The pressure required for TiRuS4 (Cmmm) to have a lattice parameter a of 7.6493 Å, within a tolerance of 0.0090 Å, is found through a series of PBEsol calculations in VASP 6.6.1. Runs can be carried out at 0, 2.5, 5, 7.5 and 10 GPa, and at no other setting.

The search begins at 0 GPa, where the result is 7.8351 Å.

It is known that pressure usually shortens the lattice parameters. As the result so far is too high, the search moves to 2.5 GPa, where the value is 7.7795 Å.

A linear estimate from the last two results places the target near 8.4 GPa. The closest setting available, 7.5 GPa, yields 7.6883 Å.

By a linear estimate through the last two points, the target lies at about 9.6 GPa. The next run therefore uses 10 GPa and gives 7.6499 Å.

This satisfies the tolerance, which concludes the search.

The runs are summarized below in the sequence in which they were made.

| pressure (GPa) | a (Å) |
|---|---|
| 0 | 7.8351 |
| 2.5 | 7.7795 |
| 7.5 | 7.6883 |
| 10 | 7.6499 |